### The maximum gap near the Fermi level across point defects in crystals that contain antimony: locating a target value

Which of 12 point defects in crystals that contain antimony has a maximum gap near the Fermi level of 0.260 eV (tolerance 0.020 eV)? Candidates are evaluated sequentially with r2SCAN+D3(BJ) in the unnamed plane-wave code. For each candidate, the change in volume per atom is available from earlier calculations and is given in the table below.

```
candidate	crystal structure	defect	change in volume (%)
Sb2Se3	Pnma	As-doped, cell of 40 atoms	-0.46
Bi3SbTe5Se	R3m	S-doped, cell of 40 atoms	-0.41
Sb2AsS2	C2/m	Mn-doped, cell of 30 atoms	-2.25
Bi3SbTe6	R3m	11.1% Sn	-0.65
Bi3SbTe3Se3	Cm	Ti-doped, cell of 30 atoms	-1.80
Sb2S3	Pnma	Ge-doped, cell of 40 atoms	-0.24
InSb	zinc blende	Zr-doped, cell of 32 atoms	0.85
InSbTe2S	R3m	Se-doped, cell of 35 atoms	-0.28
SbI3Cl8	P-1	Se-doped, cell of 36 atoms	0.92
Bi3Sb3Te5Se4	P1	As-doped, cell of 30 atoms	-1.51
CuSbS2	Pnma	Pd-doped, cell of 32 atoms	0.78
Mg3BiSb	P3m1	Li-doped, −0.8% biaxial strain in the (0001) plane, cell of 30 atoms	-0.25
```

Among point defects in crystals that contain antimony, previous calculations indicate that those with a larger change in volume per atom mostly have a larger maximum gap near the Fermi level, which is used to select the next candidate.

The first calculation, for As-doped Sb2Se3, yields 0.907 eV.

This is above the target, so the next candidate has a smaller change in volume per atom: Mn-doped Sb2AsS2, with a change in volume per atom of −2.25 %. It gives 0.251 eV.

With this result, the crystal matching the target of 0.260 eV is found.